The thickness of a film with (100) faces is sought at which the electron affinity of SnO2 (P4_2/mnm) reaches 6.596 eV, within 0.020 eV. This is answered by calculations with LDA in GPAW 26.7.0. For the structures, an earlier relaxation with PBEsol was used. Only the settings 4.8, 7.2, 9.5 and 11.9 Å are available for runs.

The starting point is 9.5 Å. There, 6.757 eV is found.

Too high a value is obtained. One run does not show the direction. A second run is therefore made at 7.2 Å, with 6.595 eV. This is within the tolerance, and the search ends.